**Search over the share of Se replaced by S for a target formation energy of Ga2TeSe (single layer)**

The aim is a formation energy of -0.4786 eV/atom for Ga2TeSe (single layer), within 0.0005 eV/atom. The share of Se replaced by S required is searched for with PBE in GPAW 26.7.0. No settings other than 0, 33.3, 66.7 and 100 % were considered in the runs.

The first calculation, at 33.3 %, results in -0.4754 eV/atom. As the result is too high and its dependence on the setting is not yet known, 0 % is tried as a second point. It yields -0.4728 eV/atom.

Linear estimation from the last two results gives about 74 %. At 66.7 %, the nearest setting available, -0.4783 eV/atom is obtained. The target of -0.4786 eV/atom is met within the tolerance, and the search is stopped.

The complete sequence of runs is given in the table below.

<table>
<tr><th>share replaced (%)</th><th>formation energy (eV/atom)</th></tr>
<tr><td>33.3</td><td>-0.4754</td></tr>
<tr><td>0</td><td>-0.4728</td></tr>
<tr><td>66.7</td><td>-0.4783</td></tr>
</table>